# Search over biaxial strain in its plane for a target mean nearest-neighbour distance of WTeSe (single layer)

Runs with PBEsol in VASP were carried out on WTeSe (single layer) to find the biaxial strain in its plane that gives a mean nearest-neighbour distance of 2.6001 Å, within 0.0005 Å. Only the settings -0.5, 0, +0.5 and +1 % are available for the runs.

A first run was made at 0 %, giving 2.5937 Å.

Because stretching a crystal usually moves its atoms apart, a value that is too low indicates on which side the next setting should lie. The run is therefore made with +1 %. It gives 2.5998 Å.

As the target is reached within the tolerance, the search is stopped. Two runs were made in all.